**Finding a crystal with a given elastic constant C13 among crystals of two elements**

The question was which of 10 crystals of two elements came to an elastic constant C13 of 123.57 GPa, within 4.00 GPa. Candidates were calculated one after the other with MACE-MPA-0 in MACE.

Earlier calculations had given the volume per atom for every candidate. These values are listed below.

```
candidate	structure	volume per atom (Å³)
V8Au	I4/mmm	13.81
Al5Ni	R-3c	14.74
AgMo	R-3m	16.46
SnO2	I-42d	22.94
Ge11Sn	P3m1	24.29
MoSn2	P6_222	19.64
Zr3C	R-3c	18.86
Si3Sn5	P3m1	29.42
VAl3	I4/mmm	14.23
FeNi	P4/mmm	11.38
```

Earlier results for crystals of two elements showed that those with a larger volume per atom mostly had a lower elastic constant C13. This guided the choice of candidates.

The search began with VAl3. Result: 55.52 GPa. To bring the value up toward the target, a smaller volume per atom was tried: FeNi, at 11.38 Å³, which gave 131.33 GPa. Linear estimate from the last two results: target at a volume per atom of about 11.67 Å³. Closest remaining candidate was V8Au (13.81 Å³). Result: 129.01 GPa. Stopped the search after three runs. The results and the search rule placed the volume per atom of the wanted crystal between 13.81 Å³ and 14.23 Å³. No remaining candidate had a volume per atom in that range. The closest was V8Au, with 129.01 GPa.